Which pressure gives Sc2GeTe2Se2 (Imm2) a mean nearest-neighbour distance of 2.7091 Å, within 0.0010 Å? Calculations with MACE-MPA-0 in MACE 0.3.16 will tell us. Here the choice is fixed in advance: a run is possible at 0, 1, 2, 3 and 4 GPa and at no other setting.

At 3 GPa, the first calculation comes out at 2.6982 Å.

Here is the reasoning. The value is too low, and pressure usually brings the atoms closer together. Following that, we pick 2 GPa and get 2.7060 Å.

Right direction, but not far enough yet. Next is 1 GPa, further along, with 2.7132 Å.

Neither 1 GPa nor 2 GPa gets within the tolerance, even though 2.7091 Å lies between their results and they are neighbouring settings. So no setting fits. 2 GPa is the nearer one at 2.7060 Å, and a straight-line estimate gives about 1.6 GPa.